A maximum zone-centre phonon frequency without LO shift of 2223.85 cm⁻¹, to within 80.00 cm⁻¹, is the aim of a search among 14 crystals that contain caesium. Candidates are calculated one at a time with SevenNet-l3i5+D3(BJ) in SevenNet.

The table below lists the volume per atom of the candidates as known from earlier calculations.

```
candidate,structure,volume per atom (Å³)
Cs2GeI3Cl3,R3m,36.43
CsN3,P4/mmm,22.81
CsNaH2O2,Pm,18.00
Cs2SnI3Cl3,R3m,38.39
Cs2CaH2Cl2,P4/mmm,32.18
Cs3CdCl5,I4/mcm,35.72
CsNaTa2O6,P4/mmm,13.18
Cs2PbI3Cl3,R3m,38.51
Cs2HfI3Cl3,R3m,38.86
CsRbCl2,P4/mmm,33.10
CsRbF2,P4/mmm,22.17
Cs2ZnCdO3,Pc,19.17
CsLiTaNbO6,R3m,13.69
CsNaI2O8,R-3m,18.57
```

For crystals that contain caesium, a larger volume per atom has mostly been found together with a lower maximum zone-centre phonon frequency without LO shift. The next candidate is chosen on this basis.

1. For CsNaH2O2, taken first, the maximum zone-centre phonon frequency without LO shift is found to be 3723.49 cm⁻¹.
2. Since the target has been exceeded, CsRbCl2 is chosen for its larger volume per atom of 33.10 Å³, and it gives 131.08 cm⁻¹.
3. Linear estimation from the last two results gives a volume per atom of about 24.30 Å³. The nearest remaining candidate, CsN3 (22.81 Å³), is calculated and gives 2201.43 cm⁻¹.

The target value of 2223.85 cm⁻¹ is reached with this crystal, after three runs in total.